For LaFe2AsN (Cmcm), we look for the biaxial strain in the (100) plane at which the density equals 7.91 g/cm³ within a tolerance of 0.02 g/cm³. The answer is found by running MACE-MPA-0 calculations in MACE 0.3.16 at several settings. Because runs are possible only at -1, 0, +1 and +2 %, any setting outside this list lies beyond what the data set can address.

Starting at 0 %, the value obtained is 7.80 g/cm³.

The value so far was too low, and since stretching a crystal usually lowers its density, the search moved to -1 %, which gave 7.90 g/cm³.

As this lies within the tolerance of the target, the search ended at this point.